**Locating the share of Ga replaced by Al that gives Ga2PN (Pmn2_1) a chosen mean nearest-neighbour distance**

This brief seeks the share of Ga replaced by Al that brings the mean nearest-neighbour distance of Ga2PN (Pmn2_1) to 2.024 Å within 0.001 Å, using PBEsol in VASP. The available settings are limited to 0, 25, 50, 75 and 100 %.

First run: 2.018 Å at 100 %.

The search began at one end of the range, where the value came out too low. Moving to the only side left, 50 % gives 2.024 Å.

That is close enough to 2.024 Å, and the search finishes here.